For RhRu9 (P-6m2), the biaxial strain in the (0001) plane is sought at which the density equals 12.37 g/cm³ within a tolerance of 0.04 g/cm³. The calculations use PBEsol in Quantum ESPRESSO 7.5. At settings other than -2.4, -1.2, 0, +1.2 and +2.4 %, no runs could be done.

The calculation at 0 % serves as a starting point and gives 12.62 g/cm³.

It is known that stretching a crystal usually lowers its density. With the current value too high, the search therefore moves to +1.2 %, where the result is 12.40 g/cm³. This lies within the tolerance, and the search ends after two runs.